Biaxial strain in the (001) plane that gives Pd (fcc) the wanted mean nearest-neighbour distance

The goal is a mean nearest-neighbour distance of 2.6835 Å for Pd (fcc), within 0.0040 Å. The setting varied is the biaxial strain in the (001) plane. Calculations use PBEsol in the unnamed code. The available settings are limited to -3, -2, -1 and 0 %.

Run one uses -3 %. It yields 2.6587 Å. The value so far is too low. Since stretching a crystal usually moves its atoms apart, the next setting is taken from the side this points to. That setting is -2 %. It gives 2.6862 Å. The result is close enough to the target. The search finishes after two runs. The exact target of 2.6835 Å corresponds to about -2.10 %, interpolated from the runs.